# Protocol: selecting one of the crystals that contain aluminium by its effective electron mass

Using GPAW with r2SCAN+D3(BJ), I determine which of 10 crystals that contain aluminium has an effective electron mass of 0.33 mₑ, to within 0.01 mₑ, by calculating one candidate after another. All structures used here had first been relaxed with r2SCAN. Earlier calculations give the following minimum direct gap for the candidates.

```
candidate,structure,minimum direct gap (eV)
Al3As2P,P3m1,2.75
AlGaIn2Sb4,Cm,0.38
AlGaIn2As4,Cm,0.71
Sr2AlBiO6,Fm-3m,0.97
ZnAlAsS,R3m,1.81
AlGaIn2P4,Cm,1.67
AlAuSe2,I-42d,0.63
Al2SbAs,P3m1,0.88
Zn2Al3InO8,R-3m,3.62
AlGa2In3P6,Cm,1.41
```

Among crystals that contain aluminium, a larger minimum direct gap has mostly gone with a larger effective electron mass in earlier results. I let this guide my choice.

Run 1: AlGaIn2P4, with an effective electron mass of 0.15 mₑ. With the result below the target, I go to a larger minimum direct gap and calculate Al3As2P (2.75 eV). It gives 0.32 mₑ. This crystal is the one I was looking for, so the search ends here.